**Matching a chosen minimum direct gap among crystals of space group R32: a worked exercise**

Exercise: search 15 crystals of space group R32 for a minimum direct gap of 5.255 eV. The tolerance is 0.100 eV. We calculate one candidate at a time with PBEsol in VASP 6.6.1. For each candidate, the formation energy is known from earlier work. We list them here.

| candidate | formation energy (eV/atom) |
|---|---|
| CaZrAl2O6 | −3.191 |
| RbLiTa2O6 | −2.655 |
| SrZrAl2O6 | −3.134 |
| NaLiTa2O6 | −2.733 |
| Sc2SnPbO6 | −2.375 |
| MgSiO3 | −2.767 |
| ScAl2BiO6 | −2.711 |
| LuYAl2O6 | −3.451 |
| LaYGa2O6 | −2.789 |
| BaZrAl2O6 | −2.993 |
| BaZrGa2O6 | −2.424 |
| BaAl2B2O7 | −2.907 |
| Sc5AlN6 | −1.817 |
| CdSiO3 | −1.924 |
| MgZrAl2O6 | −3.087 |

For crystals of space group R32, earlier results link the formation energy to the minimum direct gap. A higher formation energy mostly comes with a smaller minimum direct gap. The search follows this trend. The search begins with Sc2SnPbO6, which gives 1.275 eV. This is too low. So we choose a crystal with a lower formation energy: LuYAl2O6, with −3.451 eV/atom. It gives 5.321 eV. The result agrees with the target 5.255 eV within the tolerance. The search ends with this crystal after two runs.